The task is to find the pressure that brings the lattice parameter c of CdHgTeS (P4/mmm) to 5.788 Å. A deviation of up to 0.007 Å is accepted. We use PBEsol in Quantum ESPRESSO. The available settings are 0, 1.5, 3 and 4.5 GPa. No others can be used.

We start at 0 GPa. The result is 5.841 Å. A value that is too high calls for a change of setting. Since pressure usually shortens the lattice parameters, the change went toward 3 GPa. This gave 5.743 Å. The last two runs define a straight line. It meets the target near 1.6 GPa. The nearest setting we can use is 1.5 GPa, which gives 5.790 Å. This is close enough to the target of 5.788 Å. The search stops here.